Picking a candidate from films with (11-20) faces that contain oxygen with a given electron affinity

The question is which of 15 films with (11-20) faces that contain oxygen has an electron affinity of 4.48 eV, within 0.20 eV. The electron affinity is calculated with HSE06@PBE in GPAW 26.7.0, one candidate at a time. The crystal structures were relaxed beforehand with PBEsol, not with the method used for these values.

Here are the band gaps of the candidates, taken from calculations done before:

| candidate | crystal structure | film | band gap (eV) |
|---|---|---|---|
| Y2O3(11-20) | P-3m1 | 7.3 Å | 4.2 |
| CaHfO2F2(11-20) | R3m | 7.4 Å | 5.8 |
| Y3Al3Se2O7(11-20) | – | 8 Å, Se at the surface | 3.8 |
| La2O3(11-20) | P-3m1 | 5.9 Å | 3.7 |
| YAlO3(11-20) | R-3c | 5.3 Å | 5.7 |
| LaAgO2(11-20) | R-3m | 5.7 Å | 3.5 |
| LiBiO3(11-20) | R-3c | 10.8 Å | 1.2 |
| AlGaIn2O6(11-20) | R-3 | 5.3 Å | 3.1 |
| Li2NbBiO6(11-20) | R-3 | 10.4 Å | 2.4 |
| MgBeO2(11-20) | P3m1 | 13.5 Å | 5.0 |
| BaTaSbO6(11-20) | P312 | 8.1 Å | 4.2 |
| GaBiO3(11-20) | R3c | 11.0 Å | 3.6 |
| MgCd2O3(11-20) | P3m1 | 3.4 Å | 3.1 |
| Zn5Cd3Hg2O10(11-20) | – | 8 Å, Hg at the surface | 2.3 |
| La2SO2(11-20) | P-3m1 | 6.0 Å | 3.4 |

What helps in picking candidates is that, for films with (11-20) faces that contain oxygen, earlier results mostly pair a larger band gap with a smaller electron affinity.

1. The calculation for MgBeO2(11-20), the first candidate, gives 1.53 eV.
2. Too low. A smaller band gap should help, so AlGaIn2O6(11-20) is next, with a band gap of 3.1 eV, and it gives 4.53 eV.

So this crystal is the one, found after two runs.